The task is to find the share of Nb replaced by V that brings the lattice parameter c of Nb2O5 (C2/c) to 5.5716 Å, within 0.0010 Å, using r2SCAN in the unnamed plane-wave code. Here the choice is fixed in advance: a run is possible at 0, 5, 8.33 and 12.5 % and at no other setting.

First we try 8.33 %, which gives 5.5676 Å.

Too low, then. With a single point there's no telling which direction helps, so we try 5 % and get 5.5711 Å. This one meets the target, since 5 % gives 5.5711 Å, and we needed two runs to get there.